Screening crystals that contain scandium for a chosen band gap

Our task is to find, among 12 crystals that contain scandium, a crystal with a band gap of 1.38 eV, within 0.10 eV. Each candidate is calculated in turn with PBEsol, using GPAW 26.7.0. The following table summarises the formation energy for all candidates, as obtained in earlier calculations.

| candidate | formation energy (eV/atom) |
|---|---|
| ScHfMn4 (F-43m) | -0.242 |
| ScCd2Ru (Heusler) | -0.021 |
| ScAl3Cd2O8 (R-3m) | -2.576 |
| LuMg3Sc2 (P-3m1) | -0.023 |
| LaYSc2O6 (P-3m1) | -3.552 |
| Y3ScSi6N8O6 (Cm) | -2.117 |
| ScBi3O6 (P3m1) | -1.697 |
| ScAlSnPbO6 (R3) | -2.328 |
| Li4Sc2BiSbS8 (P-1) | -1.283 |
| ScTaSiGeO8 (I-4m2) | -2.689 |
| ScVInC (P-6m2) | -0.498 |
| MgScNO (P4/mmm) | -2.353 |

Our choice is guided by earlier results for crystals that contain scandium, in which a higher formation energy mostly went along with a smaller band gap.

We start with Y3ScSi6N8O6, whose band gap comes out as 2.59 eV.

Since the result is too high, Li4Sc2BiSbS8 comes next. Its formation energy of -1.283 eV/atom is higher. The calculation gives 1.09 eV.

By a linear estimate from the last two results, the target should lie at a formation energy of about -1.444 eV/atom. The candidate left that comes nearest is ScBi3O6, with -1.697 eV/atom, and its result is 1.43 eV.

That falls within the tolerance, so the search ends here with this crystal after three runs.